**Locating the pressure that yields the required lattice parameter b in Na3SbAs2Cl2 (Fmm2)**

At which pressure does the lattice parameter b of Na3SbAs2Cl2 (Fmm2) come to 11.69 Å, within 0.04 Å? Calculations with PBEsol, run in VASP, are used to find out. Results can only be obtained for 0, 1.5, 3, 4.5 and 6 GPa.

The search begins at 4.5 GPa, which gives 11.35 Å.

At this stage the result is too low. It is known that pressure usually shortens the lattice parameters, so the search moved to 1.5 GPa, which gave 11.71 Å. As this is within the tolerance around the target, the search ends.